# A search by shear modulus among crystals that contain magnesium

Question: which of 11 crystals that contain magnesium has a shear modulus of 30.45 GPa, within 0.80 GPa? The shear modulus is calculated with PET-OMAD-S in UPET, one candidate at a time. Below is the volume per atom for each candidate, taken from earlier calculations.

| candidate | structure | volume per atom (Å³) |
|---|---|---|
| MgHgTe2 | P3m1 | 33.98 |
| LiMg | CsCl type | 19.80 |
| Mg6Te2SeS3 | P31m | 26.35 |
| Mg2ZnSi2 | P2/c | 18.53 |
| Mg2ZnAsP | P3m1 | 18.88 |
| BaMgSi | P4/nmm | 27.33 |
| MgPb2SeS2 | P-3m1 | 23.66 |
| Mg2Cd2HgSe4S | Pm | 26.72 |
| Mg4Se3S | Pm-3m | 19.53 |
| Na2MgSnSe3S | Cm | 28.63 |
| La6MgSi | P4/mmm | 29.48 |

Earlier data on crystals that contain magnesium help here. Those with a larger volume per atom tend to have a lower shear modulus. So the volume per atom points to the next candidate.

The first candidate is BaMgSi. Its shear modulus comes out at 23.23 GPa. Too low. Next comes a crystal with a smaller volume per atom, MgPb2SeS2 (23.66 Å³). Result: 30.12 GPa. This meets the target: MgPb2SeS2, with 30.12 GPa. It took two runs.